Here we search for the share of Be replaced by Mg that gives BeO (wurtzite) an electronic permittivity of 3.054, within 0.006, using PBE in VASP. Only the settings 0, 25, 50, 75 and 100 % are available for runs.

We start at 100 % and get 2.982.

The first result, taken at an end of the range, was too low. That leaves settings on one side only, so we go on with 75 %, which yields 3.053. This is within the tolerance, so the search stops here.